We seek the biaxial strain in the (0001) plane at which MgZn3S4 (P3m1) has a minimum direct gap of 3.45 eV, within 0.01 eV. The answer comes from HSEsol calculations in VASP 6.6.1. A separate relaxation with PBEsol gave the crystal structures used here. Only the settings 0, +1, +2 and +3 % are available for runs.

The search begins at 0 %, with a result of 3.48 eV. The search started from an extreme setting. That run gave a value that was too high. All remaining settings therefore lie on one side. The next choice was +1 %, which gave 3.45 eV. This is within the tolerance, and the search ends.